Which of 12 crystals of four elements has a band gap of 3.6 eV, within 0.1 eV? To answer this, the band gap is calculated for one candidate at a time with mBJ in VASP 6.6.1. Structural relaxation preceded the calculations and was carried out with r2SCAN. Each candidate's mean atomic mass, known beforehand, is given in the following table.

| candidate | mean atomic mass (u) |
|---|---|
| CaMgGe4O10 (P1) | 32.18 |
| BaCaZr2O6 (I-42m) | 45.59 |
| Sr3HfSn2O9 (P4/mmm) | 54.85 |
| MgCdHgSe3 (P3m1) | 95.70 |
| LaY2AlO6 (R3) | 43.97 |
| La2TiZnO6 (R-3) | 48.71 |
| KIn2MoF6 (Fm-3m) | 47.87 |
| ZnH2SO5 (P-1) | 19.94 |
| Mg5Hg2Te6Se (Imm2) | 97.66 |
| MgZn2CdO4 (R3m) | 41.43 |
| In8Sb3As2P3 (Pm) | 95.41 |
| NaLiY2S4 (P-1) | 42.00 |

Among crystals of four elements, a higher mean atomic mass has mostly gone with a smaller band gap in earlier results. The choice of candidate follows this. As a starting point, LaY2AlO6 is calculated, giving a band gap of 4.9 eV. Too high a result leads to Sr3HfSn2O9, a candidate with a higher mean atomic mass (54.85 u). The calculation gives 3.6 eV. This crystal is therefore the one sought, and the search ends.